Crystals that contain strontium: search for a set maximum zone-centre phonon frequency without LO shift

Among 12 crystals that contain strontium, a crystal with a maximum zone-centre phonon frequency without LO shift of 1869 cm⁻¹, within 20 cm⁻¹, was sought. Candidates were calculated one after another with PBEsol in Quantum ESPRESSO 7.5. The following table gives the mean nearest-neighbour distance of the candidates, as found in earlier calculations.

<table>
<tr><th>candidate</th><th>mean nearest-neighbour distance (Å)</th></tr>
<tr><td>SrMgF4 (P4/nmm)</td><td>2.30</td></tr>
<tr><td>Sr3SbN (Pm-3m)</td><td>2.78</td></tr>
<tr><td>BaSrZrTiO6 (Pmm2)</td><td>2.10</td></tr>
<tr><td>Sr2PdO3 (Immm)</td><td>2.16</td></tr>
<tr><td>BaSrO2 (P-6m2)</td><td>2.61</td></tr>
<tr><td>SrCd2As2 (P-3m1)</td><td>2.80</td></tr>
<tr><td>SrAg2Ge2 (I4/mmm)</td><td>2.71</td></tr>
<tr><td>SrC2 (I4/mmm)</td><td>1.75</td></tr>
<tr><td>SrPbF4 (P4/mmm)</td><td>2.51</td></tr>
<tr><td>SrHg (CsCl type)</td><td>3.39</td></tr>
<tr><td>SrAg2S2 (P-3m1)</td><td>2.67</td></tr>
<tr><td>SrCl2 (Pnnm)</td><td>2.87</td></tr>
</table>

In earlier results for crystals that contain strontium, those with a larger mean nearest-neighbour distance had mostly shown a lower maximum zone-centre phonon frequency without LO shift. The candidates were selected on this basis.

The first candidate, Sr3SbN, gave a maximum zone-centre phonon frequency without LO shift of 237 cm⁻¹. This was too low, so a crystal with a smaller mean nearest-neighbour distance came next: SrC2, with 1.75 Å. It gave 1875 cm⁻¹. This crystal was the one sought, and no further candidates were examined.